The question here is at which strain along [100] under uniaxial stress the transverse strain of Au4Br2N3Cl (C2) comes to 1.035 %, to within 0.100 %. Calculations with PBE in Quantum ESPRESSO are used to find it. Keep in mind that runs are possible at -3, -1.5, +1.5 and +3 % and at no other settings.

Our starting point is +3 %. There the result is -1.040 %.
The result is too low. Physics helps with the next choice here: a crystal that is stretched in one direction usually shrinks across it. Following this, we move to +1.5 %, which gives -0.505 %.
A linear estimate from the last two runs points to about -2.8 %. The nearest setting we can use is -3 %, and it gives 1.100 %.
That lies close enough to the target of 1.035 %, and the search is complete after three runs.